Which of 9 point defects in crystals that contain selenium has a change in volume per atom of 1.630 %, within 0.200 %? Candidates are calculated one by one with MACE-MPA-0 in MACE 0.3.16.

Distance to the site's neighbours of the candidates, from earlier calculations:

| candidate | crystal structure | defect | mean distance to neighbours (Å) |
|---|---|---|---|
| Cd3SeS2 | P-3m1 | 12.5% Bi | 2.9324 |
| CdCuAgSiSe4 | I-4 | Ga-doped, cell of 32 atoms | 2.6638 |
| GaCuHg2Se4 | I-42m | Cd-doped, cell of 32 atoms | 2.6828 |
| MgZnSe2 | P6_3mc | 12.5% Sb | 2.8458 |
| ThSeO | P4/nmm | As-doped, cell of 24 atoms | 3.2815 |
| Cd2SeS | P3m1 | 5.56% Sb | 2.7707 |
| Cu2ZnSnSe4 | I-4 | In-doped, cell of 32 atoms | 2.6543 |
| Ge2SnTe2Se | P3m1 | As-doped, cell of 24 atoms | 2.5984 |
| VTl3Se4 | I-43m | P-doped, cell of 32 atoms | 2.1957 |

Guide for the selection: in earlier results for point defects in crystals that contain selenium, distances to the site's neighbours and changes in volume per atom mostly rise together.

1. Cd-doped GaCuHg2Se4 is run first and gives -0.194 %.
2. Result too low. Next candidate Cd3SeS2 with 12.5% Bi, distance to the site's neighbours 2.9324 Å, larger than before. Result 3.413 %.
3. Straight-line estimate for distance to the site's neighbours: 2.8090 Å. Of the remaining crystals, MgZnSe2 with 12.5% Sb (2.8458 Å) comes closest. Result 1.513 %.

Target met. This crystal ends the search after three runs.